At which biaxial strain in the (110) plane does the Fermi velocity of TiTaRu2 (P4/mmm) reach 3.386 ×10⁵ m/s, within 0.010 ×10⁵ m/s? Calculations with PBEsol in GPAW answer this. The available runs use -2, -1, 0, +1 and +2 %, and nothing lies in between.

The first run, at 0 %, gives 3.471 ×10⁵ m/s. The value is too high, but one run cannot tell us the direction. So we try +1 % and obtain 3.548 ×10⁵ m/s. From a straight line through the last two points, the target lies at about -1.1 %. The nearest setting, -1 %, gives 3.382 ×10⁵ m/s. With this value inside the tolerance, no further run is needed.